# Finding the pressure that gives LiGaCo2O4 (C2/m) a chosen lattice parameter a

PBEsol calculations in the unnamed code are used to find the pressure at which the lattice parameter a of LiGaCo2O4 (C2/m) equals 10.778 Å to within 0.030 Å. Runs are available at 0, 4, 8 and 16 GPa and at no other settings.

Starting at 0 GPa, we get a result of 10.995 Å. The value obtained so far is too high. Since pressure usually shortens the lattice parameters, the next run uses 8 GPa, which gives 10.724 Å. Between 0 GPa and 8 GPa the result crosses the target, so the next run is at 4 GPa. It gives 10.849 Å. No setting reaches the target of 10.778 Å. It lies between the results for the neighbouring settings 4 GPa and 8 GPa, but neither is within the tolerance. The closest is 8 GPa, with 10.724 Å. A straight line between the two results would reach the target at about 6.3 GPa.